A crystal with a chosen change in volume per atom among bismuth-doped crystals

The question is which of 11 bismuth-doped crystals has a change in volume per atom of 2.42 %, to within 0.20 %. We answer it with SevenNet-0 calculations in SevenNet, one candidate at a time.

The following table gives the distance to the site's neighbours of each candidate as obtained in earlier calculations.

| candidate | crystal structure | defect | mean distance to neighbours (Å) |
|---|---|---|---|
| Si5GeC4 | Cm | Bi-doped, cell of 30 atoms | 2.272 |
| Si2GeN4 | Imma | Bi-doped, cell of 28 atoms | 2.209 |
| HfNi2Si2 | I4/mmm | Bi-doped, cell of 25 atoms | 2.565 |
| Si3Sn | P3m1 | Bi-doped, cell of 36 atoms | 2.673 |
| In2SnTe | I-42d | Bi-doped, cell of 32 atoms | 2.952 |
| ZnHgC2O6 | R-3 | Bi-doped, cell of 40 atoms | 2.408 |
| CoSi2 | fluorite | Bi-doped, cell of 24 atoms | 2.467 |
| MgCdTe2 | P-4m2 | Bi-doped, cell of 32 atoms | 2.860 |
| GaP | zinc blende | Bi-doped, cell of 32 atoms | 2.676 |
| Si7Ge | P3m1 | Bi-doped, cell of 32 atoms | 2.658 |
| Ge2Sn3 | R-3m | Bi-doped, cell of 30 atoms | 2.912 |

Among bismuth-doped crystals, a larger distance to the site's neighbours mostly goes with a smaller change in volume per atom in earlier results. We use this trend to choose the next candidate. We start with Bi-doped Si2GeN4, whose change in volume per atom comes out at 5.34 %. Being above the target, this points to a crystal with a larger distance to the site's neighbours, and Bi-doped HfNi2Si2, at 2.565 Å, yields 5.05 %. The value exceeds the target, and we choose Bi-doped Ge2Sn3, whose distance to the site's neighbours is larger at 2.912 Å. It gives 2.33 %. With this result, the search finds the crystal that matches the target of 2.42 %.